Choosing the pressure that gives AlPt (P2_13) a wanted elastic constant C11

The task is to find the pressure that gives AlPt (P2_13) an elastic constant C11 of 338.57 GPa. The result may differ from the target by 3.00 GPa. Each run uses PBEsol in VASP 6.6.1. Runs can be carried out at 0, 2.5, 5 and 7.5 GPa and at no other settings.

A first calculation at 0 GPa yields 319.69 GPa.

The first run was made at a setting at one end of the range, and its value was too low, so only settings on one side remain. The next run therefore uses 2.5 GPa, which gives 337.35 GPa. This value is close enough to 338.57 GPa. The search ends after two runs.